Which of 14 crystals of the Cu3Au type has a maximum atomic spin moment of 1.9 μB, to within 0.1 μB? Candidates are calculated one after another with LDA (VWN) in FLEUR MaX-R8.1. The structural parameters on which these values rest were obtained in an earlier relaxation with PBEsol.

For each candidate, the density of states near the Fermi level is available from earlier work and appears in the table below.

| candidate | DOS within 0.2 eV of the Fermi level (states/eV per atom) |
|---|---|
| GdSn3 | 0.696 |
| MnAl3 | 0.574 |
| MnZn3 | 0.556 |
| NiPt3 | 1.613 |
| GaFe3 | 0.595 |
| FePd3 | 1.033 |
| Fe3W | 1.315 |
| Fe3Pt | 1.391 |
| TiAg3 | 1.469 |
| Mn3Pt | 1.418 |
| Fe3Si | 1.146 |
| MnPt3 | 0.871 |
| Ni3Pt | 1.726 |
| Fe3Ge | 0.891 |

In earlier results for crystals of the Cu3Au type, those with a higher density of states near the Fermi level have, for the most part, a smaller maximum atomic spin moment. The selection of candidates takes this into account.

GdSn3 is taken as the starting candidate, and its maximum atomic spin moment is found to be 6.8 μB. That is too high, so the next candidate has a higher density of states near the Fermi level: NiPt3, at 1.613 states/eV per atom. It gives 0.7 μB. A straight line through the last two results puts the target at a density of states near the Fermi level of about 1.433 states/eV per atom. Among the remaining candidates, Mn3Pt comes nearest, with 1.418 states/eV per atom, and it gives 0.4 μB. With Mn3Pt, the value departs from the target rather than approaching it, so the density of states near the Fermi level cannot be the sole guide. The search is continued. With the value too low, FePd3 is chosen next for its lower density of states near the Fermi level of 1.033 states/eV per atom. The calculation returns 3.2 μB. The straight line defined by the last two results meets the target at a density of states near the Fermi level of approximately 1.212 states/eV per atom. The next calculation is therefore for Fe3Si, whose density of states near the Fermi level of 1.146 states/eV per atom is the closest available, and it gives 1.9 μB. This crystal therefore meets the target of 1.9 μB within the tolerance and is the one sought.